The question is at which biaxial strain in the (001) plane the in-plane stress of NiSb2 (Pnnm) reaches 1.97 GPa, within 0.40 GPa, and PBE calculations in VASP 6.6.1 are used to find it. We can run the calculation at -2.4, -1.2, +1.2 and +2.4 % and at no other setting.

At −1.2 %, the first result is −2.13 GPa. Because more stretching needs more tensile stress, a result that is too low points toward +1.2 %. Running that setting gives 1.72 GPa. That is within the tolerance of the target, so the search stops here.